The task: find, among 10 crystals of space group I-42d, a crystal whose band gap is 3.01 eV, within 0.10 eV. Each candidate gets its own r2SCAN-L calculation in VASP 6.6.1.

The next table collects the volume per atom for each candidate, as found in earlier calculations.

| candidate | volume per atom (Å³) |
|---|---|
| MgGeP2 | 21.950 |
| ZnBeO2 | 9.071 |
| ZnBeS2 | 16.802 |
| GePbP2 | 23.897 |
| CuPN2 | 9.645 |
| ZnGeAs2 | 22.817 |
| MgHgS2 | 24.314 |
| GeSnP2 | 22.869 |
| CdGeP2 | 22.701 |
| AlCuTe2 | 27.484 |

Earlier results for crystals of space group I-42d show that those with a larger volume per atom mostly have a smaller band gap. We use this to guide the choice. For ZnGeAs2, our first candidate, the band gap is 0.35 eV. The result falls short, so we pick ZnBeO2, whose volume per atom is smaller at 9.071 Å³. We obtain 2.97 eV. That value matches the target, 3.01 eV, and the search ends after two runs.